### How the share of S replaced by Te must be set to reach the wanted lattice parameter b in MgCd2S3 (Imm2)

The lattice parameter b of MgCd2S3 (Imm2) is to be brought to 13.3939 Å, within 0.0800 Å, by choosing the share of S replaced by Te. Each run is a PET-MAD-S 1.6 calculation in UPET 0.3.1. We may carry out runs at 0, 33.3, 66.7, 83.3 and 100 % and at no intermediate or additional settings.

The first run, at 100 %, gives 13.8344 Å. The first run, at the outermost setting, gave a value that is too high. With that, the search can only move in one direction. Next comes 83.3 %, with a result of 13.5833 Å. A linear estimate from the last two runs puts the target near 71 %. We take the closest setting, 66.7 %, and obtain 13.3462 Å. That is close enough to the target, so we stop here.